**Search for a given effective hole mass among crystals of space group R-3m**

For 11 crystals of space group R-3m, the effective hole mass is calculated successively with PBEsol in the unnamed code until one is found with a value of 0.303 mₑ, within 0.020 mₑ.

The table below lists the band gap of every candidate, taken from earlier calculations.

| candidate | band gap (eV) |
|---|---|
| MgGeN2 | 2.38 |
| Zr3Ge3N8 | 1.14 |
| KGdTe2 | 0.71 |
| Pb8Te4Se3S | 0.36 |
| SiGe5N8 | 2.13 |
| Zr2Hf2GeO10 | 2.35 |
| Cs2Sn2O3 | 0.86 |
| ScGaIn2N4 | 1.17 |
| Cs2Pb2O3 | 1.21 |
| Cs2Ge2O3 | 0.96 |
| ScAuO2 | 1.79 |

The choice of candidates rests on earlier findings for crystals of space group R-3m, according to which their band gaps and effective hole masses mostly increase together.

Starting with Pb8Te4Se3S, the calculated effective hole mass amounts to 0.099 mₑ. The value lies below the target. The next candidate is therefore KGdTe2, with a larger band gap of 0.71 eV, and its calculation yields 0.291 mₑ. The result matches the target of 0.303 mₑ, so this crystal is the one sought, found after two runs.